I want to know at what share of In replaced by Ga the formation energy of In5Sb2As3 (Cm) comes to -0.1897 eV/atom, within 0.0010 eV/atom, and I determine this from PBE calculations run in GPAW. My runs are limited to 0, 20, 60, 80 and 100 %.

A first calculation at 100 % yields -0.2581 eV/atom. I began at one end of the available settings. The value was too low, so the only settings left to try were on one side, and I continued with 60 %. It gave -0.2301 eV/atom.

A linear estimate from the last two points puts the target near 2 %. I ran the closest setting, 0 %, and got -0.1903 eV/atom. That meets the target within tolerance. I ended the search after three runs.